# Search over biaxial strain in the (0001) plane for a chosen strain normal to the plane in Co4Si3Ge (R3)

The aim is to find the biaxial strain in the (0001) plane at which the strain normal to the plane of Co4Si3Ge (R3) reaches -1.1 %, to within 0.1 %. The strain normal to the plane is calculated with r2SCAN in GPAW 26.7.0. Calculations are available only at the following settings: -1.5, -0.75, +0.75 and +1.5 %.

At -1.5 %, the first run yields 1.2 %.

The next run uses -0.75 % and gives 0.6 %. This choice follows from the value so far being too high, since a crystal that is stretched in a plane usually gets thinner across it.

A straight line through the last two runs reaches the target at about +1.38 %. The nearest available setting is +1.5 %, which gives -1.1 %.

That is close enough to -1.1 %, and no further runs are made. In total three runs were needed.